**Finding the pressure at which NaNO3 (R-3c) reaches a given density**

Exercise: at which pressure does the density of NaNO3 (R-3c) reach 2.42 g/cm³, within 0.02 g/cm³? We answer this with PBEsol calculations in VASP 6.6.1. Consider only 0, 2, 4, 6 and 8 GPa, since runs at any other setting are not possible here.

We begin at 0 GPa and obtain 2.28 g/cm³. With the value too low, the next setting is chosen on the side indicated by the fact that pressure raises the density. This is 2 GPa, and the result is 2.42 g/cm³. This lies within the tolerance, and the search ends.